## Tuning the minimum direct gap of W4Te3Se5 (P3m1) by strain along [1-100] under uniaxial stress

To find the strain along [1-100] under uniaxial stress at which W4Te3Se5 (P3m1) had a minimum direct gap of 1.015 eV, within 0.004 eV, a series of RPBE calculations was run in SIESTA. Relaxation of the crystal structures had been carried out beforehand with PBE+D3(BJ). Runs could be performed only at -1.5, -1, -0.5 and 0 %.

A first run was made at 0 % and gave 0.926 eV. Since the first run was at the limit of the range and gave too low a value, every remaining candidate lay on one side of it. The following run used -1 % and returned 0.985 eV. A straight line through the last two runs reached the target at about -1.51 %. The nearest available setting was -1.5 %, which gave 1.014 eV. The result lay within the tolerance of the target, so the search for 1.015 eV was complete after three runs.